I want to find which of 9 crystals of space group C2/m has a Debye temperature of 436.59 K, within 10.00 K. I calculate the Debye temperature for one candidate at a time with SevenNet-l3i5 in SevenNet. For each candidate I already have the mean atomic mass:

```json
[
  {"candidate": "Sc5Al2P7", "mean atomic mass (u)": 35},
  {"candidate": "Zr2Ti3N5", "mean atomic mass (u)": 40},
  {"candidate": "Co5Cu", "mean atomic mass (u)": 60},
  {"candidate": "Ge3Bi2Te3Se3", "mean atomic mass (u)": 114},
  {"candidate": "Cd4PbS5", "mean atomic mass (u)": 82},
  {"candidate": "In3WMo2O12", "mean atomic mass (u)": 51},
  {"candidate": "Hf3VO8", "mean atomic mass (u)": 60},
  {"candidate": "HfNb2N3", "mean atomic mass (u)": 68},
  {"candidate": "TaPb2AsS6", "mean atomic mass (u)": 86}
]
```

Previous results for crystals of space group C2/m link a higher mean atomic mass with a lower Debye temperature in most cases, and I choose the next candidate with that in mind.

For Zr2Ti3N5, the first candidate, the result is 712.92 K. Too high. I moved to TaPb2AsS6, whose mean atomic mass is higher (86 u), and got 189.75 K. Below target. Next candidate: In3WMo2O12, mean atomic mass 51 u, which is lower. It gives 439.46 K. That matches 436.59 K within tolerance, so I have my crystal.